### Adjusting biaxial strain in the (001) plane to reach a given volume per atom in NiCu (Pmmn)

The biaxial strain in the (001) plane that brings the volume per atom of NiCu (Pmmn) to 10.742 Å³ ± 0.010 Å³ is sought, using PBEsol in VASP. The available settings are limited to -0.75, 0, +0.75 and +1.5 %. No other values can be run.

The first run, at 0 %, gives 10.822 Å³. Stretching a crystal usually gives it more volume. As the value is too high, −0.75 % is the next setting to try. It gives 10.738 Å³. That meets the target within the tolerance. The search stops here after two runs.